This search looked for the strain along [11-20] under uniaxial stress that gave Ag4I3Cl (P3m1) a volume per atom of 29.33 Å³, within 0.01 Å³. The volume per atom was calculated with PBE+D3(BJ), using VASP. For this question, the available settings were -1, 0, +1 and +2 %, and each run used one of these values.

The search began at +1 %, with a result of 29.39 Å³.

At this point the value was too high. From physics, stretching a crystal usually gives it more volume. Following this, -1 % was run next and gave 29.27 Å³.

A linear estimate based on the last two runs gave about 0.0 %. The run at the nearest available setting, 0 %, gave 29.34 Å³.

The result was within the tolerance, and the search ended here after three runs.